Here's a search through 10 crystals that contain cadmium for a bulk modulus of 48.34 GPa (tolerance 1.00 GPa). Each bulk modulus is a Stillinger-Weber calculation in LAMMPS 22 Jul 2025, done one candidate at a time.

These are the volume per atom values from earlier calculations, one per candidate:

| candidate | volume per atom (Å³) |
|---|---|
| Zn5CdS6 (P3m1) | 20.56 |
| Cd4HgS5 (P3m1) | 24.89 |
| ZnCd2HgS4 (Amm2) | 23.60 |
| Zn4CdS5 (R3m) | 20.72 |
| Zn4Cd2Te2SeS3 (Cm) | 24.65 |
| CdHg2Te2S (P3m1) | 30.57 |
| Cd2SeS (P-4m2) | 26.23 |
| Cd6SeS5 (P31m) | 25.29 |
| Cd7HgSe8 (Cm) | 27.74 |
| Cd6Te3Se2S (P31m) | 30.19 |

Among crystals that contain cadmium, the earlier data show volume per atom and bulk modulus mostly moving in opposite directions: a larger volume per atom usually means a lower bulk modulus. The choice of candidates follows that. The first calculation is for Zn4Cd2Te2SeS3. It gives 72.25 GPa. Too high. Moving to a larger volume per atom, the next candidate is CdHg2Te2S (30.57 Å³), which gives 48.59 GPa. This crystal fits 48.34 GPa, which means the search is over after two runs.